Which of 10 sheets that contain boron has an electron affinity of 1.55 eV, within 0.10 eV? The electron affinity is calculated with LDA in CP2K, one candidate at a time. The table below lists the band gap of each candidate from earlier calculations.

\begin{tabular}{lrr}
\hline
candidate & form & band gap (eV) \\
\hline
B2SbN & single layer & 0.2 \\
AlBSb2 & single layer & 0.9 \\
AlBP2 & single layer & 1.6 \\
B4PN3 & 2 layers & 2.8 \\
BAs & single layer & 0.7 \\
BP & single layer & 0.8 \\
Al3BN4 & single layer & 3.4 \\
AlBAs2 & single layer & 1.5 \\
AlBN2 & single layer & 4.1 \\
AlB3N4 & single layer & 4.5 \\
\hline
\end{tabular}

The choice is guided by earlier results for sheets that contain boron, in which a larger band gap mostly coincides with a smaller electron affinity.

For the first candidate, B4PN3, the electron affinity comes out as 3.42 eV.

This is too high, so a crystal with a larger band gap is next: AlB3N4, with a band gap of 4.5 eV. It gives 1.44 eV.

A linear estimate from the last two results places the target near a band gap of 4.4 eV. The closest remaining candidate is AlBN2, at 4.1 eV, with 1.54 eV.

This result lies within the tolerance, so this crystal is the one looked for.